### Which shear strain between [110] and [001] gives CaF2 (fluorite) the minimum optical phonon frequency I want

At which shear strain between [110] and [001] does the minimum optical phonon frequency of CaF2 (fluorite) reach 212 cm⁻¹, within 1 cm⁻¹? I answered this with SevenNet-l3i5 calculations in SevenNet. I have 0, +1.12, +2.25 and +3.38 % to choose from when setting up runs, and nothing in between.

Starting at 0 %, I get 216 cm⁻¹. Since the starting setting was already an extreme one and the result was too high, I could only move in one direction. The next run, with +2.25 %, gives 206 cm⁻¹. By a straight line through the two latest results the target lies at about +0.9 %. At +1.12 %, the closest available, I get 211 cm⁻¹. This meets the target of 212 cm⁻¹ within the tolerance, and I stopped after three runs.